Using PBEsol in VASP, we searched for the biaxial strain in the (001) plane giving a volume per atom of 13.1 Å³ for TiFe (CsCl type), to within 0.1 Å³. The search was limited to the settings for which runs were possible, namely 0, +1.2, +2.4 and +3.6 %.

The first run, at 0 %, gave 12.4 Å³. The result so far was too low. It is known that stretching a crystal usually gives it more volume, so +2.4 % was chosen next and gave 12.8 Å³. From a straight line through the last two points, the target lay at about +4.2 %. The run at +3.6 %, the nearest setting, gave 13.1 Å³. That result lay close enough to the target of 13.1 Å³, so no further runs were made.